Search over biaxial strain in the (001) plane for a wanted c-axis product of resistivity and mean free path of IrO2 (rutile)

The question addressed is which biaxial strain in the (001) plane gives IrO2 (rutile) a c-axis product of resistivity and mean free path of 15.836 ×10⁻¹⁶ Ω m² to within 0.100 ×10⁻¹⁶ Ω m². The answer comes from a series of PBEsol calculations in VASP. Calculations are limited to a fixed set of settings, namely -2.4, -1.2, 0, +1.2 and +2.4 %.

A first calculation at -1.2 % yields 14.541 ×10⁻¹⁶ Ω m². As the result is too low and the direction of change is not yet known, the workflow tries +1.2 % next and obtains 15.817 ×10⁻¹⁶ Ω m². Since the result falls inside the tolerance, the search is complete after two runs.